The search looked for a band gap of 3.15 eV, within 0.08 eV, among 10 crystals of space group P6_3/mmc. Each candidate was calculated in turn in SIESTA 5.4.2 at the PW91 level. For all candidates, the mean atomic mass was known beforehand:

```
candidate  mean atomic mass (u)
Si                         28.1
GeO2                       34.9
NbP                        61.9
GaCuO2                     41.3
InCuO2                     52.6
MgO                        20.2
AlInO3                     38.0
LiNbS2                     41.0
AlCuO2                     30.6
Li2MgPb                    61.3
```

In earlier results for crystals of space group P6_3/mmc, those with a higher mean atomic mass tended to have a smaller band gap. Candidates were chosen with this in mind.

1. The calculation for InCuO2, the starting candidate, gave 0.15 eV.
2. Too low. The search moved to a lower mean atomic mass and chose MgO, at 20.2 u, which gave 3.15 eV.

As this crystal met the target of 3.15 eV, it was taken as the result of the search.